We search 15 crystals of two elements for one with a minimum direct gap of 1.2 eV, within 0.2 eV. Each candidate is calculated separately with PBE in Quantum ESPRESSO.

For each candidate, the formation energy is known from earlier calculations:

| candidate | formation energy (eV/atom) |
|---|---|
| Si5Ge (I-4m2) | 0.0108 |
| CrSi2 (P6_422) | -0.3522 |
| BaO (rock salt) | -2.4704 |
| SiO2 (P6_3/mmc) | -2.7873 |
| La2O3 (Ia-3) | -3.4295 |
| SiO2 (Pna2_1) | -2.8015 |
| Al2O3 (R-3m) | -2.3995 |
| Nb3N5 (Cmcm) | -0.8912 |
| InSe (Pnnm) | -0.4770 |
| Si5Ge3 (P-43m) | 0.0216 |
| BeF2 (rutile) | -2.9481 |
| WO3 (Cmcm) | -2.1411 |
| SrBr2 (fluorite) | -2.2384 |
| KBr (rock salt) | -1.8424 |
| Si3N4 (Fd-3m) | -0.9558 |

For crystals of two elements, those with a higher formation energy mostly have a smaller minimum direct gap. We use this to choose the next candidate.

First candidate: Si3N4, with 3.4 eV.

This is too high, so we pick a crystal with a higher formation energy: Si5Ge3, at 0.0216 eV/atom. It gives 0.5 eV.

A straight line through the last two results puts the target at a formation energy of about -0.2143 eV/atom. Of the remaining crystals, CrSi2 comes nearest (-0.3522 eV/atom). It gives 0.5 eV.

This is too low, so we pick a crystal with a lower formation energy: Nb3N5, at -0.8912 eV/atom. It gives 1.1 eV.

This crystal is the one we were looking for.